I need the share of As replaced by Sb at which In3As2P (Pmm2) has a density of 5.172 g/cm³, with a tolerance of 0.003 g/cm³. To find it I ran SevenNet-l3i5 calculations in SevenNet at several settings. The settings open to me are 0, 25, 50, 75 and 100 %. Nothing in between can be run.

A first calculation at 25 % yields 5.130 g/cm³. This is below the target, but one run alone does not show the trend. The second run, at 0 %, gives 5.086 g/cm³. A straight line through the last two runs reaches the target at about 49 %. The nearest available setting is 50 %, which gives 5.165 g/cm³. Since the change went the right way but fell short, the next setting is 75 %, further along. Result: 5.172 g/cm³. That meets the target within tolerance. I ended the search after four runs.